We now ask which of 10 crystals that contain gallium has a band gap of 1.9 eV, within 0.1 eV, calculating the band gap for one candidate at a time with PBEsol in Quantum ESPRESSO. The following table summarises the formation energy for all candidates, as obtained in earlier calculations.

| candidate | structure | formation energy (eV/atom) |
|---|---|---|
| Rb4Al3GaO8 | P-4m2 | -2.35 |
| GaFe3N | Pm-3m | -0.27 |
| Ga3InAsN3 | P3m1 | -0.16 |
| Ga2In3As5 | C2 | -0.24 |
| Na3Ga2In3N6 | P-6 | 0.15 |
| Ga2Sb2As3P | R3m | 0.03 |
| Ga3As2P | I-4m2 | -0.34 |
| Zn2AlGa2InO8 | Pm | -1.92 |
| AlGa2InO6 | Pm | -2.07 |
| AlGaIn2AsP3 | Amm2 | -0.30 |

For crystals that contain gallium, earlier results suggest that the formation energy and the band gap tend to move in opposite directions: a higher formation energy mostly comes with a smaller band gap. This helps us choose among the candidates. The first candidate is Ga3InAsN3, and the calculation gives a band gap of 0.0 eV. Since the value is too low, the search turns to a lower formation energy, choosing Zn2AlGa2InO8 (-1.92 eV/atom). It gives 1.5 eV. As the last result is too low, we pick Rb4Al3GaO8, whose formation energy of -2.35 eV/atom is lower, and find 3.2 eV. A straight line through the last two results puts the target at a formation energy of about -2.02 eV/atom. Of the crystals left, AlGa2InO6 comes nearest, with -2.07 eV/atom, and it gives 1.9 eV. With this result inside the tolerance, we have found the crystal we were looking for.